We searched 10 crystals that contain aluminium for one with a longitudinal speed of sound of 5.880 km/s, within 0.100 km/s. Each candidate was calculated in turn with MACE-MPA-0 in MACE 0.3.16. Earlier calculations provide the mean nearest-neighbour distance for all candidates. The table lists them.

```
candidate,structure,mean nearest-neighbour distance (Å)
Al3B3Sb2PN3,P31m,1.8154
Al5Ni2Cu2Ir,Cm,2.4634
AlGa3SbAs3,Amm2,2.5075
TaAl3Rh2,P4mm,2.5847
LaScAlGaO6,R3,2.0004
Al5Co3,Im-3m,2.5252
Al7Co4Cu3,P3m1,2.4622
Al2In2Sb3As,Amm2,2.6508
Ti3Ta3Al2C4,P3m1,2.2646
ScAlIn2N4,P2/m,2.2053
```

For crystals that contain aluminium, earlier results show that the longitudinal speed of sound is mostly lower where the mean nearest-neighbour distance is larger. The search made use of this. The first calculation, for Al2In2Sb3As, gives 3.958 km/s. The value is too low. The next candidate, ScAlIn2N4, has a smaller mean nearest-neighbour distance of 2.2053 Å and gives 7.188 km/s. The linear estimate for the mean nearest-neighbour distance is 2.3857 Å. Among those left, Al7Co4Cu3 is closest, at 2.4622 Å. Its value is 5.929 km/s. Its value matches 5.880 km/s within the tolerance, so this crystal is the one we looked for.